The thickness of a film with (001) faces that gives PbF2 (Pnma) a chosen minimum direct gap

Task: find the thickness of a film with (001) faces at which the minimum direct gap of PbF2 (Pnma) reaches 5.78 eV, within 0.01 eV. Calculations with HSE06@PBE in GPAW 26.7.0 answer this. Structures come from an earlier relaxation with PBE. The available settings are 3.9, 7.8, 11.7 and 15.7 Å, and nothing in between can be run.

A first calculation at 15.7 Å returns 5.91 eV. Already at an end of the range, the first run gave a value that is too high. That leaves settings on one side only. Next is 7.8 Å, which gives 5.87 eV. That step moved toward the target, not far enough. A run at 3.9 Å yields 5.78 eV. Here the search ends, since the result is within the tolerance.

For reference, the runs in the order they were carried out:

```
thickness (Å)  minimum direct gap (eV)
15.7                              5.91
7.8                               5.87
3.9                               5.78
```